The aim is to find the pressure at which the lattice parameter b of Cl (Cmce) reaches 4.02 Å, within 0.03 Å. Calculations with HSE06+D3 in VASP are used. Runs can be made at 0, 1.5, 3 and 6 GPa and at no other settings.

We start at 0 GPa and obtain 4.45 Å.
As the value is too high and pressure usually shortens the lattice parameters, the next run uses 3 GPa. The result is 4.01 Å.
The result is within tolerance, which ends the search after two runs.